**Screening of crystals of three elements for a chosen elastic constant C13**

Which of 11 crystals of three elements reaches an elastic constant C13 of 131.3 GPa? A deviation of up to 4.0 GPa is accepted. The candidates are calculated one after the other, using SevenNet-0 in SevenNet.

Input data: the volume per atom of each candidate, from earlier calculations.

| candidate | structure | volume per atom (Å³) |
|---|---|---|
| GaIn6As7 | R3m | 28.8 |
| InCoCu | P3m1 | 14.9 |
| Hf2TaC3 | I4/mmm | 12.0 |
| TiMoGe | R3m | 18.0 |
| LiTaTe2 | P6_3/mmc | 23.2 |
| GaIn2As3 | P3m1 | 27.7 |
| In7Cu4Sb | R3m | 22.2 |
| Y3InN4 | R-3m | 14.4 |
| HfTi2N3 | I4/mmm | 10.4 |
| RbSrAu10 | P6/mmm | 22.6 |
| Sr4As2O | I4/mmm | 28.0 |

The choice of candidates relies on earlier results for crystals of three elements. There, the elastic constant C13 mostly falls as the volume per atom rises. Those with a larger volume per atom mostly have a lower elastic constant C13.

The first calculation is for GaIn2As3. The result is 30.2 GPa. The value lies below the target. So the next candidate should have a smaller volume per atom. Y3InN4 is chosen, at 14.4 Å³. Its result is 82.4 GPa. Too low. The next pick is HfTi2N3, whose volume per atom is smaller, at 10.4 Å³. It gives 133.0 GPa. This crystal matches the target of 131.3 GPa. The search is complete after three runs.